Crystals that contain nickel: screening for a target formation energy

This report follows a search among 10 crystals that contain nickel. The target is a formation energy of −0.153 eV/atom within 0.020 eV/atom, and we calculate each candidate with PBE in VASP.

The following table collects the volume per atom of the candidates from earlier calculations.

\begin{tabular}{lr}
\hline
candidate & volume per atom (Å³) \\
\hline
Sc2MnNi20C6 (Fm-3m) & 9.90 \\
La11MnNi3Ge6 (Cm) & 26.59 \\
Al3NiW (I4mm) & 14.24 \\
Ni2GeBi (Amm2) & 17.24 \\
La2Al6NiPd (P4mm) & 19.98 \\
V4Ni3P8 (P-4m2) & 12.81 \\
Ni3Cu5 (P2/m) & 11.50 \\
Er2Ni21B6 (Fm-3m) & 10.37 \\
Tb2Ni2Pd (P4/mbm) & 18.64 \\
NiS (R3m) & 13.86 \\
\hline
\end{tabular}

The choice follows a trend from earlier results for crystals that contain nickel: where the volume per atom is larger, the formation energy is mostly lower.

1. We start with Ni3Cu5, which gives 0.028 eV/atom.
2. Too high. We therefore turn to Al3NiW, whose volume per atom is larger at 14.24 Å³, and obtain −0.165 eV/atom.

This crystal is the one the search looks for, so it ends here.